## How to set the biaxial strain in the (10-10) plane so that TaNb2Ru9 (P-3m1) reaches a chosen volume per atom

The question is at which biaxial strain in the (10-10) plane the volume per atom of TaNb2Ru9 (P-3m1) reaches 14.14 Å³, within 0.02 Å³. I answered it with PBEsol calculations in VASP. The choice is limited to -2.4, -1.6, -0.8 and 0 %, so any answer has to be one of those.

The run at 0 % is the starting point, and it yields 14.28 Å³. At this point the result is too high. The physics helps here: stretching a crystal usually gives it more volume. So −1.6 % is the sensible next step, and it returns 14.00 Å³. Drawing a straight line through the last two points puts the target near −0.80 %. The closest setting I can use is −0.8 %, and it gives 14.14 Å³. That meets the target within the tolerance, and the search ends here.

All of the runs discussed so far, in the sequence they were performed:

```
strain (%),volume per atom (Å³)
0,14.28
-1.6,14.00
-0.8,14.14
```